Target: an in-plane stress of 2.1 GPa for Sc2ZnO4 (spinel), within 0.5 GPa. Calculations with PBEsol in the unnamed plane-wave code search over biaxial strain in the (001) plane. Runs can be made at -2, -1, +1 and +2 % and at no other settings.

At -1 %, the result is -2.5 GPa.

So far the result is too low, and more stretching needs more tensile stress. The search therefore moves to +1 %: 2.3 GPa.

That meets the target of 2.1 GPa within tolerance. The search stops here, after two runs.